At which biaxial strain in the (11-20) plane does the strain normal to the plane of ScZnInO4 (R3m) come to 0.84 %, within 0.20 %? This question is addressed by PBEsol calculations performed with VASP 6.6.1. The settings considered here are limited to -1.6, -0.8, +0.8 and +1.6 %.

A first run is performed at -1.6 % and gives 1.70 %.

The result to date is too high. It is established that a crystal that is stretched in a plane usually gets thinner across it, so the search continues with -0.8 %, for which a value of 0.83 % is obtained.

The target is reproduced within the tolerance, and the search terminates at this point.